Tuning the mean nearest-neighbour distance of Si7Sn9 (Cmm2) by varying the biaxial strain in the (001) plane

Using PBEsol in GPAW, we searched for the biaxial strain in the (001) plane at which Si7Sn9 (Cmm2) has a mean nearest-neighbour distance of 2.546 Å, within 0.001 Å. Only -1.6, -0.8, 0, +0.8 and +1.6 % are available as settings for the runs.

The first run, at 0 %, gives 2.561 Å.

It is known that stretching a crystal usually moves its atoms apart. The result so far was too high, so the next setting was -1.6 %. This gave 2.546 Å.

The target was 2.546 Å, and this result is within the tolerance. The search ended after two runs.